Problem: find the biaxial strain in the (0001) plane for which the Fermi velocity of CuAu2 (P-3m1) is 11.28 ×10⁵ m/s, within 0.01 ×10⁵ m/s. Method: calculations with PBEsol, carried out in FLEUR. Before these calculations, the structures had been relaxed with PBE. Keep in mind that the crystal can be computed at -0.75, 0, +0.75 and +1.5 % only.

Starting at 0 %, we obtain 11.17 ×10⁵ m/s. The value is below the target. With only one run, the direction is not yet known, so we try -0.75 % as well and obtain 11.29 ×10⁵ m/s. No more runs are needed, since this result is within the tolerance of the target.